We search for the biaxial strain in the (110) plane at which the mean nearest-neighbour distance of ZnS (zinc blende) reaches 2.3435 Å within 0.0020 Å, computing each run with MS-PBEl in VASP 6.6.1. Runs are possible only at -2, -1, 0, +1 and +2 %, and the search therefore stays within this set.

We begin with a run at 0 %. It gives 2.3576 Å. The current value is too high. Since stretching a crystal usually moves its atoms apart, the search moves to -1 %, which gives 2.3424 Å.

That meets the tolerance, so no further run is needed. We interpolate between the runs and find 2.3435 Å at about -0.93 %.